Searching among films with (11-20) faces for a crystal with a set electron affinity

The task is to find, among 11 films with (11-20) faces, one with an electron affinity of 3.752 eV to within 0.080 eV. I run WC in SIESTA 5.4.2 for one candidate after another. I took the structures from an earlier relaxation with PBE. The table gives the band gap of each candidate, taken from earlier calculations.

| candidate | crystal structure | film | band gap (eV) |
|---|---|---|---|
| MgZnCdTe3(11-20) | P3m1 | 9.1 Å | 1.92 |
| AlGa2P3(11-20) | P3m1 | 7.8 Å | 1.26 |
| Mg3ZnO4(11-20) | P3m1 | 6.6 Å | 2.47 |
| KCaCO3F(11-20) | P-6m2 | 12.9 Å | 4.32 |
| Zn5Te3Se2(11-20) | R3m | 4.3 Å | 2.73 |
| Ba2ScTaS6(11-20) | R-3 | 10.6 Å | 0.82 |
| HfSiC2(11-20) | R3m | 8.3 Å | 0.68 |
| AlInCdO4(11-20) | R3m | 8.4 Å | 1.06 |
| AgBiAsI(11-20) | P3m1 | 4.3 Å | 1.17 |
| AlGa2N3(11-20) | P3m1 | 8.0 Å | 1.63 |
| SiGe3Sn2(11-20) | P3m1 | 4.2 Å, H-capped | 1.73 |

The choice follows what earlier results show for films with (11-20) faces, namely that the electron affinity tends to fall as the band gap rises.

For Zn5Te3Se2(11-20), the first candidate, the electron affinity comes out as 2.862 eV. Too low, so I move to a smaller band gap and pick MgZnCdTe3(11-20) (1.92 eV). The result is 3.614 eV. A straight line through the last two results puts the target at a band gap of about 1.77 eV. Of the candidates left, SiGe3Sn2(11-20) comes nearest, with 1.73 eV, and it gives 3.212 eV. The result for SiGe3Sn2(11-20) moved away from the target, against the rule of thumb, so the band gap is not all that counts. I continue the search. Since the value is too low, AgBiAsI(11-20) is taken next for its smaller band gap of 1.17 eV. The result is 3.728 eV. This is the crystal I was looking for, so the search ends here.